### A search over share of Cl replaced by Br for a target ionisation energy of TiCdCl6 (single layer)

We want to find the share of Cl replaced by Br at which the ionisation energy of TiCdCl6 (single layer) reaches 7.03 eV, within 0.02 eV. To answer this, we run calculations with PBEsol in Quantum ESPRESSO. Only the settings 0, 16.7, 50, 83.3 and 100 % are open to us for calculations.

The first run, at 50 %, gives 7.24 eV. This is too high, and one run does not show which way to move, so we make a second run at 16.7 %. It gives 7.49 eV. Drawing a straight line through the last two results, we place the target at about 78 %. At 83.3 %, the nearest setting we can use, the result is 7.03 eV. The search stops here, with three runs in total, because this value matches 7.03 eV closely enough.

Here are all the runs described above, listed from first to last:

```
share replaced (%)	ionisation energy (eV)
50	7.24
16.7	7.49
83.3	7.03
```